The aim was to find the biaxial strain in the (001) plane at which the volume per atom of ZrNbPb2O6 (P4/mmm) reached 13.501 Å³, within 0.030 Å³. This was answered with PBEsol calculations in Quantum ESPRESSO 7.5. Only the settings -1, 0, +1 and +2 % were available for the runs.

The run at 0 % came first and gave 13.701 Å³. With the value so far too high, the search moved to the side indicated by the physics, because stretching a crystal usually gives it more volume. The run at -1 % gave 13.517 Å³. With this the target was reached within the tolerance. The search took two runs in total.